We now ask which of 8 films that contain selenium has an ionisation energy of 5.69 eV, within 0.02 eV, calculating the ionisation energy for one candidate at a time with PBE+D3 in SIESTA. The table below gives the band gap of every candidate, taken from earlier calculations.

| candidate | crystal structure | film | band gap (eV) |
|---|---|---|---|
| Zn3Te2Se(10-10) | – | 11 Å, Se at the surface | 1.8 |
| Cd4SeS3(010) | Cm | 10.6 Å | 1.8 |
| ZnSe(110) | – | 10 Å, Se at the surface | 1.9 |
| CdHgSeS(11-20) | R3m | 6.4 Å | 1.3 |
| MgZn3CdSe5(11-20) | R3m | 8.2 Å | 2.1 |
| ZnCdTeSe(11-20) | R3m | 8.6 Å | 1.6 |
| Zn5Se3O2(110) | – | 10 Å, O at the surface | 0.6 |
| Zn5Se3S2(110) | – | 10 Å, S at the surface | 1.9 |

Earlier results for films that contain selenium show that those with a larger band gap mostly have a higher ionisation energy, and this guides our choice among the candidates. Our first choice is ZnCdTeSe(11-20), for which we obtain 5.54 eV. As the last result is too low, we pick ZnSe(110), whose band gap of 1.9 eV is larger, and find 5.69 eV. With this result inside the tolerance, we have found the crystal we were looking for.